We search 10 crystals that contain silicon for a formation energy of -2.86 eV/atom within 0.10 eV/atom, calculating each candidate separately with PBEsol in GPAW.

The table below shows the volume per atom of each candidate, as found in earlier calculations.

```
candidate            volume per atom (Å³)
TaSi (Cmmm)                        15.431
Nb3Co3Si2Ge (P-6)                  13.366
HfTi2VSi4Ge4 (C222)                14.829
Si4Ge3Pb2C3 (P3m1)                 18.303
Hf2TiSiO8 (I-4m2)                  11.480
TiSiO4 (I4_1md)                     9.157
TiSi2O6 (C2)                       14.634
PdPt5SiGe2 (Amm2)                  14.858
TaSiGe2 (R3m)                      22.558
Si4GeC3 (Amm2)                     12.601
```

This trend holds for crystals that contain silicon in earlier results: as the volume per atom gets larger, the formation energy mostly gets higher. It guides which candidate comes next.

The first candidate is PdPt5SiGe2, with a formation energy of -0.54 eV/atom. Since the value is too high, we move to a smaller volume per atom and calculate TiSiO4 (9.157 Å³), which yields -2.83 eV/atom. That matches the target of -2.86 eV/atom within the tolerance, and the search ends after two runs.